This entry searches 12 point defects in crystals that contain arsenic for a change in volume per atom of -4.9 %, within 0.2 %. Each candidate is calculated in turn with PBEsol in VASP 6.6.1. The table lists the distance to the site's neighbours of each candidate, taken from earlier calculations.

| candidate | crystal structure | defect | mean distance to neighbours (Å) |
|---|---|---|---|
| Al8BiAs7 | Pmm2 | Ga-doped, cell of 32 atoms | 2.4897 |
| Ga4In2As5P | Pmm2 | Zn-doped, cell of 24 atoms | 2.4129 |
| AlInAsP | Pmm2 | 12.5% Pb | 2.7231 |
| Al6As5P | P3m1 | In-doped, cell of 36 atoms | 2.5957 |
| Al4As3P | R3m | Sn-doped, +3% biaxial strain in the (0001) plane, cell of 32 atoms | 2.6202 |
| GaInAsP | Cm | Te-doped, cell of 24 atoms | 2.7758 |
| Al2B3As5 | R3m | C-doped, cell of 30 atoms | 1.7984 |
| CaAuAs | P6_3/mmc | 12.5% La | 3.2229 |
| Ga4SbAs2P | P3m1 | C-doped, cell of 32 atoms | 2.0724 |
| Al7Sb3As2P2 | R3m | Se-doped, cell of 42 atoms | 2.5795 |
| In3AsPN | P3m1 | S-doped, cell of 24 atoms | 2.5955 |
| Al2AsP | P-4m2 | 12.5% Te | 2.6872 |

Within point defects in crystals that contain arsenic, the change in volume per atom is mostly larger where the distance to the site's neighbours is larger. Earlier results show this trend. It guides which candidate comes next. First candidate: Ga-doped Al8BiAs7, with a change in volume per atom of 0.0 %. Too high. C-doped Al2B3As5 is chosen next for its smaller distance to the site's neighbours of 1.7984 Å. The result is -4.9 %. This is within tolerance. The search ends with C-doped Al2B3As5, at -4.9 %, after two runs.